At which biaxial strain in the (001) plane does the volume per atom of ZrW2 (cubic Laves) come to 18.589 Å³, within 0.020 Å³? This is determined here by calculations with r2SCAN, carried out in VASP. Only the settings 0, +0.75, +1.5 and +2.25 % were available for the runs.

The search begins at 0 %, with a result of 18.341 Å³. At this point the result is too low. It is known that stretching a crystal usually gives it more volume. This points the search toward +0.75 %, where the value is 18.469 Å³. A linear estimate from the last two results places the target near +1.45 %, so the next run is at +1.5 %, the closest available setting. It yields 18.595 Å³. This is within the tolerance of the target, so the search ends here.